The aim was a band gap of 0.846 eV for TiCdN2 (R-3m), within 0.005 eV, by adjusting the biaxial strain in the (0001) plane. All runs were revPBE calculations in Elk. I should mention that the crystal structures were relaxed beforehand with PBEsol, not with the method used here. We can run at -0.8, 0, +0.8 and +1.6 %, but not at anything in between or beyond those.

Starting at -0.8 %, I obtained 0.802 eV. The opening run took the setting at one limit of the range and fell short. Every remaining candidate therefore lay on one side, and 0 % came next, giving 0.843 eV. That falls within the tolerance, so no further runs were needed.